**A search over the thickness of a film with (100) faces for a given ionisation energy of GeO2 (rutile)**

We wanted to find the thickness of a film with (100) faces at which the ionisation energy of GeO2 (rutile) came to 8.40 eV, within 0.01 eV, and answered this with PBE+D3 calculations in VASP 6.6.1. We took the crystal structures as previously relaxed with PBEsol. Only 4.4, 6.6, 8.9 and 11.1 Å were open to calculation, so the answer had to be chosen from among these values.

At 4.4 Å, the first calculation gave 8.58 eV.

With the first run at the end of the available range and its result too high, every remaining candidate lay on one side. We took 8.9 Å next and obtained 8.40 eV. The search was finished after two runs: at 8.9 Å, the value came to 8.40 eV.